## Screening crystals that contain indium for a target band gap

The task is to find, among 11 crystals that contain indium, a crystal whose band gap is 1.9 eV to within 0.1 eV. The band gap is computed with PBE in ABINIT 10.8.3, one crystal after another. The table below lists the formation energy for each candidate, taken from earlier calculations.

\begin{tabular}{lrr}
\hline
candidate & structure & formation energy (eV/atom) \\
\hline
AlInO3 & Cm & -2.0856 \\
AlGa4InSb6 & P3m1 & -0.1321 \\
GaInAs2 & P3m1 & -0.2567 \\
CsRbScInF6 & F-43m & -3.0429 \\
Al4GaInN6 & P3m1 & -0.9287 \\
AlGaIn4As2P4 & Cm & -0.3046 \\
In5BN6 & Cm & 0.1421 \\
AlGaIn2Se6 & P-6m2 & -0.4689 \\
AlGa4InN6 & P3m1 & -0.4736 \\
In2Pb2O5 & Ima2 & -1.2012 \\
AlIn2AsP2 & Cm & -0.3331 \\
\hline
\end{tabular}

Earlier results for crystals that contain indium show that those with a higher formation energy mostly have a smaller band gap. We use this to decide which candidate to try next.

For CsRbScInF6, the first crystal we calculate, the band gap is 4.1 eV.

The value exceeds the target, so In2Pb2O5, with a higher formation energy of -1.2012 eV/atom, comes next and gives 1.4 eV.

As the value falls short of the target, the next candidate is chosen with a lower formation energy. This is AlInO3 (-2.0856 eV/atom), which yields 1.9 eV.

The search ends here, since this is the crystal we wanted.